This page records a search for the thickness of a film with (0001) faces that gives ZnSnO3 (R-3) an electron affinity of 4.6 eV, within 0.1 eV. All runs were made with PBEsol+D3(BJ) in SIESTA. All structures had been relaxed beforehand, with PBEsol. Only the settings 4.7, 9.4, 14 and 18.7 Å can be used for the runs.

At 14 Å, a value of 4.9 eV is found in the first run. This lies above the target. To see which way to go, a second run is made at 4.7 Å, which gives 3.9 eV.

With the target between the values at 4.7 Å and 14 Å, 9.4 Å is chosen. This yields 4.6 eV. The target of 4.6 eV is reached within the tolerance. No further settings were tried.